# Locating the strain along [0001] under uniaxial stress at which In2AsN (R3m) attains a prescribed density

This section follows a search for the strain along [0001] under uniaxial stress that gives In2AsN (R3m) a density of 5.97 g/cm³, within 0.01 g/cm³, the density being calculated with MACE-MPA-0 in MACE 0.3.16. Only the settings -2, -1, 0, +1 and +2 % are open to calculation, which means that the value in question has to be located within this fixed set.

We begin at 0 %, where the calculation gives 5.92 g/cm³. It is known that stretching a crystal usually lowers its density. With the current value too low, this fixes the side on which the search must continue, and the run with −2 % returned 5.97 g/cm³. With this value inside the tolerance, the search comes to an end.